We look for a crystal with a Debye temperature of 501.7 K, give or take 10.0 K, among 12 crystals of three elements. The Debye temperature is computed for one candidate after another, with SevenNet-0 in SevenNet 0.13.0.

The table below lists the mean atomic mass of each candidate, which is already known.

| candidate | mean atomic mass (u) |
|---|---|
| Fe3Ni2Pt (Cmmm) | 80 |
| Al2In3As5 (Cm) | 77 |
| BaPbO3 (Imma) | 79 |
| Lu3Sc5Te (P-62m) | 97 |
| NiCu2Pt (P3m1) | 95 |
| LuGaO3 (R-3) | 59 |
| ZrHfSi4 (P2/c) | 64 |
| CrMoN2 (Pmm2) | 44 |
| ScAuO2 (R-3m) | 68 |
| HfTaO4 (P4/mmm) | 71 |
| MnCdS2 (I-42d) | 58 |
| TiAl2O5 (Cmcm) | 23 |

Among crystals of three elements, a higher mean atomic mass has mostly gone with a lower Debye temperature in earlier results. We use that to guide the choice.

1. The first candidate is TiAl2O5, and its Debye temperature comes out as 738.3 K.
2. Being too high, this points towards a higher mean atomic mass. The candidate MnCdS2, with a mean atomic mass of 58 u, gives 229.0 K.
3. A linear estimate based on the last two results gives a mean atomic mass of roughly 39 u. Among those left, CrMoN2 is closest at 44 u. Its result is 556.4 K.

The search stops here without a match. Going by the results so far and the rule that guided the search, the crystal we are after should have a mean atomic mass between 44 u and 58 u, but none of the candidates not yet tried falls in that range. The closest result came from CrMoN2, at 556.4 K. This took three runs in total.